### Screening shear moduli of crystals that contain gadolinium

This entry looks for a shear modulus of 14.97 GPa, to within 2.00 GPa, among 14 crystals that contain gadolinium, calculating one candidate at a time with SevenNet-0 in SevenNet.

The table below collects the formation energy of each candidate, known from previous calculations.

| candidate | structure | formation energy (eV/atom) |
|---|---|---|
| GdCd2 | cubic Laves | -0.284 |
| Gd2GaAu2As | P-6m2 | -0.920 |
| Ce2GdO3 | P-3m1 | -2.908 |
| NaGdSeS | R3m | -1.783 |
| Gd3ZnC | Pm-3m | -0.330 |
| GdPtBi | P4_2/mmc | -0.834 |
| GdSiO | R-3m | -2.131 |
| GdLuO3 | P3m1 | -3.545 |
| Gd2TiN3 | Immm | -1.509 |
| LaGdAs2O8 | I-4m2 | -2.391 |
| LaGdY10 | Cm | 0.004 |
| Gd2GaAu2Sb | P-6m2 | -0.840 |
| GdY3Ga4O12 | Pm | -2.726 |
| Gd2AuSb4 | P-4m2 | -0.742 |

Guiding the choice: in earlier results for crystals that contain gadolinium, those with a higher formation energy mostly had a lower shear modulus. A first calculation on Gd2GaAu2Sb returns 18.62 GPa. The result lies above the target, so the search moves to a higher formation energy. Gd2AuSb4, at -0.742 eV/atom, gives 13.17 GPa. Close enough to 14.97 GPa. This crystal is the one, found after two runs.